## Search for the biaxial strain in the (0001) plane that gives Ga2In3Sb5 (R3m) a target volume per atom

At which biaxial strain in the (0001) plane does Ga2In3Sb5 (R3m) have a volume per atom of 34.271 Å³? A deviation of up to 0.070 Å³ is accepted. The search uses MACE-MPA-0 calculations run in MACE. Calculations can be performed at -1.5, -0.75, 0, +0.75 and +1.5 % and at no other setting.

At -0.75 %, the first run gives 33.237 Å³. The last result was too low. It follows from physics that stretching a crystal usually gives it more volume. The search accordingly proceeds to 0 %. The run gives 33.591 Å³.

A linear estimate from the last two runs gives about +1.44 %. The closest setting available is +1.5 %. The run there gives 34.309 Å³. The condition is fulfilled. No further runs are needed.

The following table gives every run described so far. The rows follow the order in which the runs were made.

| strain (%) | volume per atom (Å³) |
|---|---|
| -0.75 | 33.237 |
| 0 | 33.591 |
| 1.5 | 34.309 |